This section searches 12 crystals that contain carbon for one with a density of 3.045 g/cm³ to within 0.400 g/cm³, calculating the density of each candidate in turn with PBE in SIESTA. Candidates and their known mean atomic mass:

```
candidate         mean atomic mass (u)
SiGe2C (Cm)                         46
K2CO3 (P6_3/mmc)                    23
Hf2Nb3CN4 (Cm)                      70
Si11Ge3C2 (Cm)                      34
WC (zinc blende)                    98
Zr3SnC4 (P-43m)                     55
TiW2CN2 (P-6m2)                     76
TaNb2CN2 (P-6m2)                    68
SiC (Amm2)                          20
ScAgC2 (P4/nmm)                     44
NbVC2 (R-3m)                        42
Zr3Hf3C2N2 (R3)                     86
```

In earlier results for crystals that contain carbon, mean atomic mass and density mostly rise together, with a higher mean atomic mass corresponding to a higher density. Candidates are chosen accordingly.

1. Starting with SiGe2C gives 4.503 g/cm³.
2. This is too high, so a crystal with a lower mean atomic mass is next: Si11Ge3C2, with a mean atomic mass of 34 u. It gives 3.107 g/cm³.

This crystal satisfies the tolerance for the target value 3.045 g/cm³, which ends the search after two runs.